**Screening crystals that contain lithium by band gap**

The task: find, among 13 crystals that contain lithium, a crystal whose band gap is 1.208 eV, within 0.200 eV. Each candidate gets its own revPBE calculation in ABINIT. The structures come from an earlier relaxation with PBEsol. Below we list the mean atomic mass of the candidates, known beforehand.

```
candidate    structure  mean atomic mass (u)
LiSi2N3         Cmc2_1                 17.52
Li2SiO3         Cmc2_1                 14.99
NaLi2AgH8N4         C2                 13.05
Li2GePbSe4         I-4                 76.20
LiAgH4N2          Fdd2                 18.36
LiTi2N3           Cmcm                 24.12
Li2GePbS4          I-4                 52.74
NaLiH4N2          Fdd2                  7.75
Li2VBiO6            R3                 36.98
LiAlS2            P3m1                 24.51
Li2NbBiO6          R-3                 41.18
Li2NbVO6           R-3                 25.37
Li2GePbTe4         I-4                100.51
```

Earlier results on crystals that contain lithium point to a trend: where the mean atomic mass is higher, the band gap is mostly smaller. This trend guides the choice.

Our first choice, LiSi2N3, yields 5.266 eV. The value is too high. Next comes Li2GePbTe4, whose mean atomic mass of 100.51 u is higher, and it gives 0.193 eV. We fit a straight line to the last two results and read off a mean atomic mass of about 83.91 u. Next is Li2GePbSe4, whose mean atomic mass of 76.20 u is closest. It gives 0.747 eV. Linear estimate: a mean atomic mass of about 55.97 u. Among the remaining crystals, Li2GePbS4 (52.74 u) comes nearest, and its result is 1.384 eV. That value matches the target, 1.208 eV, and the search ends after four runs.